**The minimum direct gap of crystals that contain tin: finding a suitable crystal**

The problem is to find which of 9 crystals that contain tin has a minimum direct gap of 0.66 eV, within 0.05 eV. The minimum direct gap is calculated with optB88-vdW in VASP, for one candidate at a time. All structures entered the calculations in the form obtained from an earlier relaxation with PBE+D3(BJ).

The known values of the mean atomic mass for the candidates are given in the following table.

```
candidate   structure  mean atomic mass (u)
SnO            Pmn2_1                    67
SnS2        CdI2 type                    61
PtSnS4           C2/m                    74
SnPbI6             R3                   136
PtSnS4           P2/m                    74
TiSn2Se2S4      P-3m1                    63
SnS2            Fd-3m                    61
MgSnO2           P4mm                    44
PtSn2S6         P-3m1                    69
```

For crystals that contain tin, earlier results indicate that the minimum direct gap is mostly smaller where the mean atomic mass is higher. The choice of candidate is guided accordingly.

1. For PtSnS4 (C2/m), the first candidate, the minimum direct gap is found to be 1.23 eV.
2. The value lies above the target, which points to a crystal with a higher mean atomic mass. For SnPbI6, with 136 u, the result is 0.67 eV.

This crystal is therefore the one sought, and the search ends here.